Goal of this search: a lattice parameter b of 8.193 Å for CdHg3SeS3 (Amm2), with a tolerance of 0.010 Å. The setting varied is share of Hg replaced by Mg. Calculations use MS2 in VASP. We may pick from 0, 33.3, 66.7 and 100 %. No other setting can be run.

At 0 %, the first run gives 8.451 Å.
At the end of the range, the first run gave a value that is too high. That leaves settings on one side only. Next is 33.3 %, which gives 8.340 Å.
Draw a straight line through the last two results. It hits the target at about 77 %. We run the nearest setting, 66.7 %, and get 8.309 Å.
Closer, but not there. A run further on, at 100 %, gives 8.187 Å.
The search ends at 100 %. Its value of 8.187 Å lies within the tolerance. Total: four runs.